Here 10 crystals that contain hafnium are screened for a density of 5.1 g/cm³, within 0.3 g/cm³. The density of each candidate is computed separately with PBE in VASP 6.6.1.

The table below gives the known mean atomic mass for every candidate.

| candidate | structure | mean atomic mass (u) |
|---|---|---|
| HfSiO4 | I-4m2 | 45.1 |
| HfB5C2 | P6/mmm | 32.1 |
| Hf2AlN3 | P-3m1 | 71.0 |
| Hf2O | Pbcn | 124.3 |
| HfN | P-3m1 | 96.2 |
| HfH6 | I4/mmm | 26.4 |
| HfAl3O4 | Im-3m | 40.4 |
| Zr2HfS6 | P-31m | 61.5 |
| Hf4Cl3 | P6/mmm | 117.2 |
| HfTeSe5 | R32 | 100.1 |

For crystals that contain hafnium, earlier results link mean atomic mass and density. Those with a higher mean atomic mass mostly have a higher density. This relation guides the choice. The first candidate is Hf2AlN3. Its density comes out as 11.0 g/cm³. The result is above the target. The next candidate, HfH6, has a lower mean atomic mass of 26.4 u and gives 5.0 g/cm³. The target was 5.1 g/cm³, and this result lies within the tolerance. This crystal is therefore the one that was sought.